The goal is to find which of 8 crystals of space group P3m1 has a band gap of 5.00 eV, within 0.20 eV. The band gap is calculated with MGGAC in VASP, one candidate at a time. Before these calculations, all structures were relaxed with PBEsol.

The mean atomic mass is already known for every candidate. It is listed in the table below.

```
candidate  mean atomic mass (u)
InBN2                      38.4
TiW3N4                     81.9
AlBN2                      16.5
RuW3N4                     88.6
VW3N4                      82.3
GaBN2                      27.1
W3MoN4                     87.9
ScBN2                      20.9
```

Among crystals of space group P3m1, a higher mean atomic mass mostly goes with a smaller band gap. This is known from earlier results. It helps us choose the next candidate.

The first candidate is RuW3N4. Its band gap comes out as 0.00 eV. Since the value is too low, the search moves to a lower mean atomic mass. The next candidate is AlBN2, with 16.5 u. It gives 5.11 eV. The target of 5.00 eV is met within the tolerance. The search over crystals took two runs.